# The share of Sb replaced by As that gives Al2Ga2InSb5 (Cm) a chosen formation energy

For Al2Ga2InSb5 (Cm), the formation energy depends on share of Sb replaced by As. The aim is a value of -0.3895 eV/atom, within 0.0100 eV/atom. The calculations are done with SevenNet-l3i5 in SevenNet 0.13.0. The settings at which a calculation may be performed are restricted to 0, 20, 60, 80 and 100 %.

A first calculation at 60 % gives -0.2758 eV/atom. This is too high. One run does not show which way to go. So the second run is at 80 %. It gives -0.3224 eV/atom.

The result came closer to the target. The next run moves further, to 100 %. It yields -0.3827 eV/atom. The value is close enough to the target. No further runs are needed.